This memo tracks a search through 13 crystals of three elements for a volume per atom of 26.060 Å³, within 0.600 Å³. Each candidate is run separately with HSEsol in VASP 6.6.1. We already have the mean atomic mass for all candidates, as shown in the table.

| candidate | structure | mean atomic mass (u) |
|---|---|---|
| CsNa2Sb | Heusler | 75.2 |
| Sn2PbS3 | P-3m1 | 90.1 |
| ZnBeTe2 | Pmc2_1 | 82.4 |
| CdSnP2 | I-42d | 73.3 |
| MgCdTe2 | Pmc2_1 | 98.0 |
| CsNa2As | Heusler | 63.5 |
| YGaO3 | R3c | 41.3 |
| CsNa2P | Heusler | 52.5 |
| Hg2SeS | P-4m2 | 128.1 |
| LiGaS2 | I-42d | 35.2 |
| Sn2PbTe3 | P-3m1 | 137.9 |
| GaCuSe2 | I-42d | 72.8 |
| CsNa2Bi | Heusler | 97.0 |

Earlier results for crystals of three elements show that a higher mean atomic mass mostly goes with a larger volume per atom. We use that to guide the choice.

For the first candidate, LiGaS2, the volume per atom is 19.478 Å³. The result is below target, so a higher mean atomic mass is called for. CsNa2As has 63.5 u and comes out at 27.809 Å³. A straight line through the last two results puts the target at a mean atomic mass of about 57.6 u. Of the crystals left, CsNa2P comes nearest, at 52.5 u, and it gives 26.302 Å³. This crystal fits the requirement, which wraps up the search after three runs.